We want to find the pressure at which BaNaTiBiO6 (F-43m) has a mean nearest-neighbour distance of 2.11 Å, allowing a tolerance of 0.01 Å. The calculations use r2SCAN in VASP 6.6.1. We were able to run the calculations at 0, 3, 6 and 12 GPa, and at no other settings.

We begin at 0 GPa, which yields 2.16 Å. Because pressure usually brings the atoms closer together, a result that is too high tells us which side of the range to try next. We therefore choose 3 GPa and obtain 2.14 Å.

From a straight line through the latest two values, the target falls at roughly 7.5 GPa. Running the nearest setting, 6 GPa, gives 2.13 Å. Based on a linear estimate through the last two runs, the target should lie at about 12.0 GPa. At 12 GPa, the nearest available setting, the result is 2.11 Å. This lies within the tolerance, which completes the search.